The question here is which biaxial strain in its plane brings the film height of SnO (single layer) to 2.322 Å, within 0.005 Å. We answer it with PBE calculations in VASP 6.6.1. Results can be obtained for -2, -1, 0, +1 and +2 % and nothing in between.

We start at 0 % and get 2.359 Å. That lies above the target. To see which way to go, a second run is made at -2 %, and it gives 2.408 Å. The result moved away from the target, so we turn around and try +1 %, which gives 2.333 Å. The step was in the right direction but too short, so we go on to +2 % and get 2.308 Å. The target of 2.322 Å turns out to lie in a gap between two neighbouring settings, +1 % and +2 %. Neither result is within the tolerance, so no setting qualifies. The closer one is +1 %, with 2.333 Å, and a straight-line estimate between them places the target at about +1.4 %.